# Finding the strain along [1-100] under uniaxial stress that gives NaAlO2 (R-3m) a chosen transverse strain

Which strain along [1-100] under uniaxial stress gives NaAlO2 (R-3m) a transverse strain of -0.08 %, within 0.02 %? We find out by calculation with PBEsol in the unnamed plane-wave code. Only the settings -1, -0.5, +0.5 and +1 % are open to us.

The first run, at -0.5 %, gives 0.10 %. So far the value is too high. We know that a crystal that is stretched in one direction usually shrinks across it. The search therefore moves to +1 %. The result is -0.19 %. Fitting a straight line to the last two runs gives about +0.43 %. So the next run is at +0.5 %. It gives -0.09 %. This falls within the tolerance. No further runs are needed.